## Finding the biaxial strain in the (0001) plane that gives ThGa2 (P6/mmm) a wanted Fermi velocity

Using PBEsol in the unnamed code, the Fermi velocity of ThGa2 (P6/mmm) is calculated at several values of the biaxial strain in the (0001) plane until it comes to 4.31 ×10⁵ m/s, within 0.03 ×10⁵ m/s. The calculations are limited to -1.5, -0.75, 0 and +0.75 %, and no other settings are possible.

A first calculation at 0 % gives 4.52 ×10⁵ m/s.
The value is above the target. With a single point the direction is not yet known, so we try −0.75 % next and get 4.75 ×10⁵ m/s.
Drawing a straight line through the last two points puts the target near +0.68 %. We run at +0.75 %, the closest setting, and get 4.29 ×10⁵ m/s.
The result falls within the tolerance. No further runs are needed.